## Selecting one of the films with (110) faces that contain phosphorus by its ionisation energy

Which of 12 films with (110) faces that contain phosphorus reaches an ionisation energy of 4.284 eV, within 0.090 eV? To answer this, I computed the ionisation energy of one candidate at a time with PBE in Quantum ESPRESSO.

Earlier calculations provide the mean nearest-neighbour distance for each of the candidates. These values are collected in the table below.

| candidate | crystal structure | film | mean nearest-neighbour distance (Å) |
|---|---|---|---|
| InP(110) | – | 8 Å, P at the surface | 2.557 |
| K3GaP2(110) | C2/c | 14.6 Å | 2.717 |
| Ba3ZnP2S(110) | P4/mmm | 16.5 Å | 2.730 |
| AgPS3(110) | C2/m | 11.3 Å | 2.142 |
| Ga2AsP(110) | Pmc2_1 | 6.9 Å | 2.362 |
| Al3As2P(110) | – | 12 Å, P at the surface | 2.419 |
| In2SbP(110) | – | 8 Å, Sb at the surface | 2.607 |
| AlP(110) | zinc blende | 17.5 Å | 2.366 |
| In2AsP(110) | – | 8 Å, As at the surface | 2.575 |
| Li3PSe2S2(110) | Fmm2 | 8.7 Å | 2.251 |
| In2PN(110) | – | 8 Å, N at the surface | 2.289 |
| NbP(110) | I4_1md | 8.3 Å | 2.481 |

The choice of candidates was guided by earlier results for films with (110) faces that contain phosphorus, in which a larger mean nearest-neighbour distance was mostly accompanied by a lower ionisation energy.

I began with Al3As2P(110) and found an ionisation energy of 5.384 eV. The result lies above the target, which calls for a larger mean nearest-neighbour distance. I took K3GaP2(110), at 2.717 Å, and its calculation gave 3.450 eV. A linear estimate from the last two results places the target near a mean nearest-neighbour distance of 2.588 Å. The nearest remaining candidate is In2AsP(110), with 2.575 Å, which gave 4.944 eV. Drawing a straight line through the two most recent points, I expect the target at a mean nearest-neighbour distance of roughly 2.638 Å. I therefore calculated In2SbP(110), whose mean nearest-neighbour distance of 2.607 Å is the closest left, and obtained 4.278 eV. This crystal is therefore the one I was looking for.